Using r2SCAN+rVV10 in VASP, I searched for the share of P replaced by As at which MgP4 (P2_1/c) has a reflectance at 589 nm of 38.6 %, to within 0.3 %. Before these calculations I relaxed the structures with HSE06. The available runs cover 0, 12.5, 50, 75 and 100 % and nothing in between.

The first run, at 0 %, gives 31.8 %. My first run used a setting at one end of the available range, and the value came out too low. That left only the settings on one side. I ran 12.5 % next, and it gave 32.3 %. The last step went the right way but not far enough, so I go further, to 50 %. It gives 34.1 %. Right direction, but not far enough. At 75 % the result is 36.1 %. That moved toward the target without reaching it. Next is 100 %, further on, which gives 38.5 %. That is close enough, so no further runs were needed.